This memo tracks a search over 13 crystals that contain barium. Target basal-plane phonon-limited resistivity at 300 K: 29 μΩ cm, within 2 μΩ cm. Runs use r2SCAN in the unnamed plane-wave code, one crystal at a time.

Drude plasma energy for each candidate, known from earlier calculations:

<table>
<tr><th>candidate</th><th>structure</th><th>Drude plasma energy (eV)</th></tr>
<tr><td>BaAlGa</td><td>P-6m2</td><td>2.85</td></tr>
<tr><td>BaSi2</td><td>CdI2 type</td><td>3.47</td></tr>
<tr><td>BaAuSi2Ge</td><td>I4mm</td><td>4.95</td></tr>
<tr><td>BaGa3Pt</td><td>I4mm</td><td>5.10</td></tr>
<tr><td>BaMgGa3</td><td>I-4m2</td><td>4.08</td></tr>
<tr><td>BaNiCu2</td><td>R3m</td><td>4.72</td></tr>
<tr><td>BaAu2</td><td>P6/mmm</td><td>4.18</td></tr>
<tr><td>BaAl2AuGe</td><td>I4mm</td><td>3.86</td></tr>
<tr><td>BaAlSi</td><td>P-6m2</td><td>3.38</td></tr>
<tr><td>BaGa3Cu</td><td>I4mm</td><td>5.52</td></tr>
<tr><td>BaCuGe3</td><td>I4mm</td><td>4.89</td></tr>
<tr><td>BaMgIn3</td><td>I-4m2</td><td>3.97</td></tr>
<tr><td>BaAl3Cu</td><td>I4mm</td><td>5.04</td></tr>
</table>

For crystals that contain barium, earlier results show a trend: those with a higher Drude plasma energy mostly have a lower basal-plane phonon-limited resistivity at 300 K. The search uses this.

Start: BaAlGa, with a basal-plane phonon-limited resistivity at 300 K of 57 μΩ cm. Too high. We choose BaAu2, with a higher Drude plasma energy of 4.18 eV. It gives 15 μΩ cm. By a straight line through the last two results, the target lies near 3.74 eV in Drude plasma energy. BaAl2AuGe is closest at 3.86 eV. It gives 19 μΩ cm. A linear estimate puts the target at about 3.06 eV in Drude plasma energy. The nearest candidate left is BaAlSi, with 3.38 eV. Result: 57 μΩ cm. Above target. Next candidate: BaSi2, whose Drude plasma energy is higher at 3.47 eV. Result: 28 μΩ cm. This crystal fits the target 29 μΩ cm. The search ends here, after five runs.